**Identifying, among crystals of three elements, a crystal with a given elastic constant C33**

The question is which of 17 crystals of three elements has an elastic constant C33 of 341.01 GPa, within 10.00 GPa. The elastic constant C33 is calculated with PET-OMat-S in UPET 0.3.1, one candidate at a time. For each candidate, the volume per atom had already been calculated. These values are as follows.

| candidate | volume per atom (Å³) |
|---|---|
| YScN2 (P4/mmm) | 13.23 |
| YScSi (I4/mmm) | 22.82 |
| V3Mn3Pb2 (P-6m2) | 15.11 |
| Al5GaN6 (P31m) | 10.81 |
| Al6CuRh (P-6m2) | 15.64 |
| Fe2CoPd (R3m) | 12.66 |
| SmNi2Si3 (P6/mmm) | 14.51 |
| CaTiGa4 (P6/mmm) | 18.90 |
| Al10CoMo (R-3) | 15.12 |
| Nb2W2Mo3 (R3m) | 17.06 |
| HgPb4Se5 (I4/mmm) | 29.01 |
| CoPtSi (half-Heusler) | 13.96 |
| Nb2CrN3 (P-6m2) | 10.26 |
| AlIn4Sb5 (R3m) | 35.22 |
| GaInS3 (R3c) | 20.82 |
| Zr3Ge3N8 (R-3m) | 12.20 |
| Ni3Cu7Ag2 (P-4m2) | 12.48 |

Earlier results for crystals of three elements show that those with a larger volume per atom mostly have a lower elastic constant C33, and this trend guided the choice.

For HgPb4Se5, the first crystal calculated, the elastic constant C33 is 90.00 GPa.

This is too low, so a crystal with a smaller volume per atom is taken next: CaTiGa4, with a volume per atom of 18.90 Å³. It gives 78.11 GPa.

For CaTiGa4, the value went in the opposite direction to that expected, so the volume per atom alone does not determine the outcome. As the value is below the target, Nb2CrN3 is chosen next for its smaller volume per atom of 10.26 Å³, and it gives 690.14 GPa.

A straight line through the last two results puts the target at a volume per atom of about 15.19 Å³. Of the remaining candidates, Al10CoMo comes closest with 15.12 Å³, and it gives 230.24 GPa.

From the last two results, a linear estimate points to a volume per atom of about 13.95 Å³. Among the crystals not yet calculated, CoPtSi lies nearest, at 13.96 Å³, and gives 342.08 GPa.

Its result meets the target of 341.01 GPa within the tolerance, which identifies it as the crystal sought.